**Searching among crystals that contain scandium for a target density**

Here the search runs over 10 crystals that contain scandium, seeking a density of 3.87 g/cm³ within 0.05 g/cm³. We compute one candidate at a time, with SevenNet-0 in SevenNet.

We already have the mean atomic mass for all candidates. These values are listed here.

```
candidate,structure,mean atomic mass (u)
MgScB4,Pmmm,19
La3ScO6,R-3,56
Sc2Al3GaIn2O12,R3,33
Sc3AlN4,P4/mmm,27
YScAl2O6,P-3m1,28
Sc2TeSe2,I-4m2,75
YSc4AlGaN7,Cm,33
ScInO3,cubic perovskite,42
Sc3AlN4,P2/m,27
ScAl3O6,R3,22
```

In earlier results for crystals that contain scandium, candidates with a higher mean atomic mass have mostly had a higher density, which points the search in a useful direction.

Our first choice is Sc3AlN4 (P4/mmm). Its density is 4.18 g/cm³. Too high. The next candidate, MgScB4, has a lower mean atomic mass (19 u) and gives 3.16 g/cm³. That is too low, so next we take a crystal with a higher mean atomic mass: ScAl3O6, whose mean atomic mass is 22 u. It gives 3.90 g/cm³. That matches 3.87 g/cm³ within the tolerance, so this crystal is the one sought, found after three runs.